**Which share of Te replaced by Se brings AlTe (single layer) to the set ionisation energy**

Goal: find the share of Te replaced by Se at which the ionisation energy of AlTe (single layer) reaches 5.255 eV, within 0.010 eV. Calculations with r2SCAN in GPAW 26.7.0 answer this. We can run at 0, 50, 83.3 and 100 %, nothing in between.

A first calculation at 83.3 % yields 5.480 eV. The result lies above the target, so a second run at 100 % is needed to find the direction. It gives 5.511 eV. That step went the wrong way. The next run, at 50 % on the other side, gives 5.476 eV. Right direction, but too short a step. Going further, to 0 %, gives 5.262 eV. The search ends with this run, as the result lies within the tolerance.